Which of 11 films with (010) faces has an electron affinity of 4.78 eV, give or take 0.09 eV? To answer this, we calculate the electron affinity of one candidate after another, using PBEsol in VASP 6.6.1.

For every candidate the band gap is known from earlier calculations, and the table below summarises these values.

| candidate | crystal structure | film | band gap (eV) |
|---|---|---|---|
| MgCd2HgSe4(010) | Cm | 10.7 Å | 1.254 |
| Sb4Te3Se3(010) | C2/m | 6.2 Å | 0.000 |
| Al4Sb3As(010) | Cm | 8.6 Å | 0.723 |
| Ga4SbAsP2(010) | Cm | 10.0 Å | 0.657 |
| Mg3Cd2O5(010) | Immm | 4.4 Å | 1.666 |
| Ga3InAs2P2(010) | Cm | 4.0 Å | 1.624 |
| Li5BrCl4(010) | Immm | 7.7 Å | 4.842 |
| SnSiO4(010) | P2_12_12 | 7.4 Å | 1.685 |
| Ga6As5P(010) | Cm | 17.9 Å | 0.793 |
| PdSeS(010) | P2_1/c | 5.7 Å | 0.530 |
| Li2HfO3(010) | C2/c | 8.9 Å | 3.185 |

Among films with (010) faces, earlier results show that the electron affinity is mostly smaller when the band gap is larger, which gives us a sensible order in which to test the candidates.

1. The first candidate is Ga4SbAsP2(010), and the calculation gives 4.32 eV.
2. Too low. A crystal with a smaller band gap should bring us closer, so we try Sb4Te3Se3(010) with 0.000 eV, which gives 4.74 eV.

This matches the target of 4.78 eV, so the search stops after two runs.